Using PBEsol in VASP 6.6.1, we calculate the ionisation energy of 8 films with (11-20) faces that contain arsenic one by one until a value of 4.36 eV, within 0.03 eV, is found.

For each candidate, the band gap is already known from earlier calculations, and we list it below.

| candidate | crystal structure | film | band gap (eV) |
|---|---|---|---|
| In2SbAs(11-20) | R3m | 11.2 Å | 0.55 |
| B5SbAs4(11-20) | R3m | 3.4 Å | 1.04 |
| BeGeAs2(11-20) | P3m1 | 7.6 Å | 0.67 |
| In4SbAsP2(11-20) | – | 9 Å, As at the surface | 0.90 |
| CaCd2As2(11-20) | P-3m1 | 6.6 Å | 0.20 |
| Al2AsP(11-20) | R3m | 15.8 Å | 0.97 |
| ScAlIn2As4(11-20) | P3m1 | 6.3 Å | 0.92 |
| AlInAsP(11-20) | R3m | 8.2 Å | 1.24 |

The search is guided by a trend seen in earlier results for films with (11-20) faces that contain arsenic, namely that those with a larger band gap mostly also have a higher ionisation energy.

We begin with In2SbAs(11-20), whose ionisation energy comes out at 4.69 eV. This is too high, so the next candidate should have a smaller band gap. We take CaCd2As2(11-20), with a band gap of 0.20 eV, and obtain 4.37 eV. This is close enough to the target of 4.36 eV, so this is the crystal we set out to find.